For SrAl4 (I4/mmm) I look for the thickness of a film with (100) faces that brings the work function to 3.73 eV, give or take 0.01 eV, using PBEsol in GPAW 26.7.0. Runs are possible at 6.6, 8.8, 11 and 13.2 Å only, so I have to work with those points.

First run at 6.6 Å: 3.95 eV. With the first run at an end of the range and its value too high, only settings on one side remain. I tried 8.8 Å and got 3.77 eV.

Still short of the target in the same direction, so next is 11 Å. Result: 3.73 eV. That is within the tolerance, so I stop here after three runs.